The question is at which biaxial strain in the (0001) plane the mean nearest-neighbour distance of Bi2Sb2Te5Se (R3m) reaches 3.026 Å, within 0.001 Å. Calculations with PBE+D3(BJ) in VASP 6.6.1 answer it. Only the settings -2.25, -1.5, -0.75 and 0 % are available for runs.

The first run, at 0 %, gives 3.040 Å. It is known that stretching a crystal usually moves its atoms apart. The value reached so far is too high. The next run therefore uses −0.75 %. Its result is 3.033 Å.

A straight line through the two latest points reaches the target at roughly −1.50 %. The setting −1.5 % comes closest. The run there gives 3.026 Å. This lies within the tolerance, and the search ends.